The mean nearest-neighbour distance of HfTiN (Cmmm) depends on the strain along [100] under uniaxial stress. We look for the setting that gives 2.1171 Å, within 0.0007 Å. Each run uses PBEsol in VASP. Our data set gives results at -1.5, -1, -0.5 and 0 % only.

The first run, at 0 %, gives 2.1186 Å. Here stretching a crystal usually moves its atoms apart. Our result is too high, so −1 % is the sensible next step. It yields 2.1103 Å. The target falls between the runs at −1 % and 0 %. We test −0.5 % in between. The result is 2.1153 Å. Two neighbouring settings, −0.5 % and 0 %, enclose the target of 2.1171 Å. Still, both results miss the tolerance, and no setting lies between them. We take 0 % as the closest, at 2.1186 Å. The straight-line estimate for the target is about −0.23 %.

The table lists every run above in the order it was made.

| strain (%) | mean nearest-neighbour distance (Å) |
|---|---|
| 0 | 2.1186 |
| −1 | 2.1103 |
| −0.5 | 2.1153 |